## Setting the maximum zone-centre phonon frequency without LO shift of SiGeO4 (Cmmm) by adjusting the strain along [010] under uniaxial stress

The task is to find the strain along [010] under uniaxial stress that brings the maximum zone-centre phonon frequency without LO shift of SiGeO4 (Cmmm) to 860.3 cm⁻¹ within 1.0 cm⁻¹. I use PBEsol in VASP for each run. Runs are only possible at 0, +1, +2 and +3 %.

Starting at 0 %, I get 871.5 cm⁻¹. Starting from the extreme setting gave a value that is too high, so I move inward to +1 %. The result is 860.4 cm⁻¹. This satisfies the tolerance, so no further run is needed.